### Selecting from crystals that contain beryllium by volume per atom

Using PBE in VASP, we calculate the volume per atom of one candidate after another from 8 crystals that contain beryllium until one comes within 0.4 Å³ of 10.3 Å³. The table below gives the mean atomic mass of each candidate, which is known in advance.

```json
[
  {"candidate": "Er3CrBeS7 (P6_3)", "mean atomic mass (u)": 65.60},
  {"candidate": "Nd3CrBeS7 (P6_3)", "mean atomic mass (u)": 59.85},
  {"candidate": "MnBeFeNi (P1)", "mean atomic mass (u)": 44.62},
  {"candidate": "MnZn4Be8 (I4/mmm)", "mean atomic mass (u)": 29.89},
  {"candidate": "Zn3Be2Hg3S8 (P3m1)", "mean atomic mass (u)": 67.03},
  {"candidate": "BeAgP (P4/nmm)", "mean atomic mass (u)": 49.29},
  {"candidate": "BeSiN2 (I-42d)", "mean atomic mass (u)": 16.28},
  {"candidate": "Dy6Mn8Be15 (R3m)", "mean atomic mass (u)": 53.44}
]
```

Among crystals that contain beryllium, a higher mean atomic mass has mostly gone together with a larger volume per atom in earlier results, and this is used to choose among the candidates.

We start with Er3CrBeS7. Its volume per atom is 19.5 Å³. As the result lies above the target, the next choice is MnZn4Be8, with a lower mean atomic mass of 29.89 u. It gives 10.6 Å³. That matches the target, 10.3 Å³, and the search ends here.